At which biaxial strain in the (100) plane does ScAlSi2O7 (C2) have an effective electron mass of 1.802 mₑ? A deviation of up to 0.010 mₑ is accepted. The search uses PBE calculations run in GPAW 26.7.0. The set of accessible settings is limited to -1.5, -0.75, 0, +0.75 and +1.5 %.

The search starts at -1.5 %. The result is 1.959 mₑ. Step one took the extreme setting. The value came out too high. This leaves settings on a single side. 0 % is chosen next. The result is 1.847 mₑ. Drawing a straight line through the last two runs puts the target at about +0.60 %. The run is made at +0.75 %, as close as possible. It gives 1.803 mₑ. The condition is fulfilled. No further runs are needed.